Goal: find which of 11 films that contain magnesium has a surface energy of 0.7 J/m², within 0.1 J/m². We calculate the surface energy one candidate at a time with r2SCAN in the unnamed plane-wave code.

Earlier calculations give the mean nearest-neighbour distance for each candidate, listed in the table below.

| candidate | crystal structure | film | mean nearest-neighbour distance (Å) |
|---|---|---|---|
| MgTe(11-20) | NiAs type | 8.4 Å | 2.87 |
| MgGeP2(010) | Pna2_1 | 16.3 Å | 2.35 |
| Mg2SbN3(100) | Cmc2_1 | 10.3 Å | 1.99 |
| Mg2CdHgTe4(11-20) | P3m1 | 4.6 Å | 2.74 |
| MgAg2GeTe4(100) | I-42m | 15.8 Å | 2.66 |
| MgZn4SeS4(11-20) | R3m | 7.7 Å | 2.30 |
| Mg3Zn2O5(100) | C2/m | 4.3 Å | 1.88 |
| MgZn2O3(010) | Imm2 | 19.6 Å | 1.94 |
| MgZn2Cd2Te5(11-20) | R3m | 4.5 Å | 2.65 |
| MgSiO3(110) | Cmcm | 10.3 Å | 1.80 |
| MgSiN2(11-20) | P3m1 | 7.7 Å | 1.76 |

Earlier results for films that contain magnesium show that those with a larger mean nearest-neighbour distance mostly have a lower surface energy. This guides the choice of candidates.

1. First candidate: MgSiN2(11-20). Its surface energy comes out at 1.1 J/m².
2. Above target, so a larger mean nearest-neighbour distance is next: Mg2SbN3(100) (1.99 Å) gives 1.4 J/m².
3. The result for Mg2SbN3(100) moves away from the target, against the rule of thumb. So the mean nearest-neighbour distance is not all that counts, and we continue. Since the value is too high, we try MgGeP2(010), which has a larger mean nearest-neighbour distance (2.35 Å). Result: 0.7 J/m².

The result meets the target of 0.7 J/m², so this crystal is the answer.